Selection of a crystal by density from crystals of space group P4/mmm

Among 14 crystals of space group P4/mmm, a crystal with a density of 5.0 g/cm³, within 0.4 g/cm³, was sought by calculating the density of one candidate after another with AM05 in SIESTA 5.4.2.

Each candidate's mean atomic mass, which is known in advance, appears in the following table.

| candidate | mean atomic mass (u) |
|---|---|
| Mg4GePb | 63 |
| Hf2CN | 96 |
| Pb2TeS | 144 |
| Mg3ZnO4 | 25 |
| NiW | 121 |
| BaSrZr2O6 | 50 |
| Sc2CuAu | 88 |
| InCu2Au | 110 |
| KLaNb2O6 | 46 |
| CaZnO2 | 34 |
| Ba2ZrTiO6 | 51 |
| SrCaSn2O6 | 46 |
| NaSc2CuTe4 | 86 |
| CsBr2F | 78 |

Earlier results for crystals of space group P4/mmm show that those with a higher mean atomic mass mostly have a higher density, and this trend guided the choice.

Starting with Pb2TeS, the calculation gives a density of 7.8 g/cm³. Too high a value calls for a lower mean atomic mass, so NiW, with 121 u, follows and gives 15.6 g/cm³. The value for NiW departs from the expected trend, and the mean atomic mass is therefore not all that counts. As the value is above the target, Mg3ZnO4 is chosen next for its lower mean atomic mass of 25 u, and it gives 4.4 g/cm³. From the last two results, a linear estimate points to a mean atomic mass of about 30 u. Among the crystals not yet calculated, CaZnO2 lies nearest, at 34 u, and gives 4.8 g/cm³. Its result meets the target of 5.0 g/cm³ within the tolerance, which identifies it as the crystal sought.